Which strain along [001] under uniaxial stress gives MnHg (CsCl type) a transverse strain of 0.27 %? We accept any result within 0.05 %. To find out, we run PBEsol calculations in GPAW. Only the following settings can be chosen for a run: -1, -0.5, +0.5 and +1 %.

Our starting point is -1 %. There the calculation gives 0.51 %.

The current value is too high. Here the physics helps, since a crystal that is stretched in one direction usually shrinks across it. The next setting is therefore +0.5 %. It gives -0.25 %.

A straight line through the two latest points crosses the target at roughly -0.53 %. So we go to -0.5 %, the nearest setting. This gives 0.26 %.

We have hit the target within the tolerance. The search is over.